For MgZnO2 (Pm), the biaxial strain in the (010) plane is to be found at which the strain normal to the plane comes to -1.0 % ± 0.2 %. Each setting is calculated with PET-OMat-S in UPET 0.3.1. Within this protocol, a run can be made at each of -2, -1, +1 and +2 %, and at no setting outside this list.

A first calculation at -1 % returns 1.0 %. The value so far is too high. Since a crystal that is stretched in a plane usually gets thinner across it, the next run moves to +1 %, which gives -0.9 %. That is within the tolerance, and no further run is needed.